The question here is which biaxial strain in the (0001) plane brings the maximum zone-centre phonon frequency without LO shift of Ta2C (CdI2 type) to 683.77 cm⁻¹, within 3.00 cm⁻¹. We answer it with PBEsol calculations in VASP. The possible settings are -2.4, -1.2, 0, +1.2 and +2.4 %. Runs at other values are not an option.

At 0 %, the first calculation comes out at 666.69 cm⁻¹. The value is below the target, and it is not yet clear which way the setting should change. At +2.4 % the result is 632.19 cm⁻¹. The last two runs, joined by a straight line, reach the target at roughly -1.2 %. So the next run is at -1.2 %, the nearest setting available, giving 682.74 cm⁻¹. With this result inside the tolerance, the search is complete after three runs.